We look among 10 crystals of three elements for one whose longitudinal speed of sound equals 2.81 km/s to within 0.08 km/s. Each candidate in turn receives a PET-OMAD-S calculation in UPET 0.3.1.

For each candidate, the mean nearest-neighbour distance is already known from previous calculations. The table collects these values.

<table>
<tr><th>candidate</th><th>mean nearest-neighbour distance (Å)</th></tr>
<tr><td>Al2CdS4 (I-4)</td><td>2.30</td></tr>
<tr><td>Al4Sb3As (I-42m)</td><td>2.55</td></tr>
<tr><td>HfPdSi (half-Heusler)</td><td>2.60</td></tr>
<tr><td>SrCd2P2 (P-3m1)</td><td>2.71</td></tr>
<tr><td>Mg3ZnSe4 (R-3m)</td><td>2.69</td></tr>
<tr><td>SrPb3Te4 (Pm-3m)</td><td>3.25</td></tr>
<tr><td>YAsO4 (I4_1/amd)</td><td>1.82</td></tr>
<tr><td>Sc4As3P (Pm-3m)</td><td>2.69</td></tr>
<tr><td>CdCN2 (R-3m)</td><td>1.52</td></tr>
<tr><td>TiMoSi2 (P-6m2)</td><td>2.56</td></tr>
</table>

The choice of the next candidate follows a trend seen in earlier results for crystals of three elements: a larger mean nearest-neighbour distance mostly comes with a lower longitudinal speed of sound.

For Sc4As3P, our first candidate, the calculation yields 5.91 km/s.

Since the result exceeds the target, the next candidate has a larger mean nearest-neighbour distance. We take SrPb3Te4 (3.25 Å) and find 2.85 km/s.

Here the result agrees with the target of 2.81 km/s, which identifies this crystal as the one sought.